The target was a strain normal to the plane of -1.34 % for Al5Ga2As7 (C2), with a tolerance of 0.30 %, and the setting to find was the biaxial strain in the (100) plane. All runs used PET-OMat-S+D3(BJ) in UPET 0.3.1. The calculations could only be run at -3, -1.5, +1.5 and +3 %.

I started at +3 %, which gave -2.69 %.

The result so far was too low, and a crystal that is stretched in a plane usually gets thinner across it. That pointed to -1.5 % as the next setting, which gave 1.32 %.

From a linear estimate based on the last two runs, the target lay at about +1.5 %. I used +1.5 %, the nearest setting available, and got -1.36 %.

That was within the tolerance of the target, so the search stopped there.

Below is the full list of runs, in the same order as they were made.

| strain (%) | normal strain (%) |
|---|---|
| 3 | -2.69 |
| -1.5 | 1.32 |
| 1.5 | -1.36 |